# A screen of crystals of two elements by density

The question addressed here is which of 9 crystals of two elements reaches a density of 6.048 g/cm³, allowing a deviation of 0.100 g/cm³. Candidates were calculated singly with MACE-MPA-0 in MACE.

The known mean atomic masses of the candidates are as follows.

```
candidate   structure  mean atomic mass (u)
YbSi             Cmcm                   101
Si3N4           Fd-3m                    20
Zr3C2            R-3m                    60
MgIn3      Cu3Au type                    92
Al2Co            P2/m                    38
Ag3P        ReO3 type                    89
Si4Sn            C2/m                    46
NiPt               P2                   127
Nb3Al            R-3m                    76
```

In earlier results for crystals of two elements, crystals with a higher mean atomic mass have mostly shown a higher density. This observation is used to choose among the candidates.

The value obtained for YbSi, the starting candidate, is 7.356 g/cm³.

The next candidate is Ag3P, selected for its lower mean atomic mass of 89 u, since the previous value was too high. Its result is 5.285 g/cm³.

The last two results define a straight line. It reaches the target at a mean atomic mass of about 93 u. Among those left, MgIn3 is closest, at 92 u, and gives 6.091 g/cm³.

This is the crystal that was looked for, and the search concludes after three runs.